The task is to pick out, among 13 crystals with the spinel structure, one with a volume per atom of 9.61 Å³, within 0.60 Å³. Each candidate is calculated in turn with PBEsol in VASP 6.6.1.

Each candidate comes with a known mean atomic mass, collected in the table below.

```
candidate  mean atomic mass (u)
ZnCr2O4                    33.3
Ga2CoO4                    37.5
In2CdSe4                   94.0
Si2GeN4                    26.4
Pt2SiO4                    68.9
Li2ZnCl4                   31.6
MnCr2S4                    41.0
CuRh2O4                    47.6
V2CdSe4                    75.7
Zn2SiO4                    31.8
AlCo2O4                    29.8
Cr2AgTe4                  103.2
Lu2MgS4                    71.8
```

Earlier results for crystals with the spinel structure offer a useful guide: among them, a higher mean atomic mass mostly goes with a larger volume per atom. That pattern shapes the choice of which candidate to try. To start with, Cr2AgTe4 is calculated and gives 25.61 Å³. That is too high, so the next candidate should have a lower mean atomic mass: MnCr2S4, with 41.0 u. It gives 17.67 Å³. Since the value is above the target, the search moves to a crystal with a lower mean atomic mass, namely AlCo2O4 (29.8 u), which gives 9.66 Å³. This is within the tolerance of the target value, so this crystal is the answer.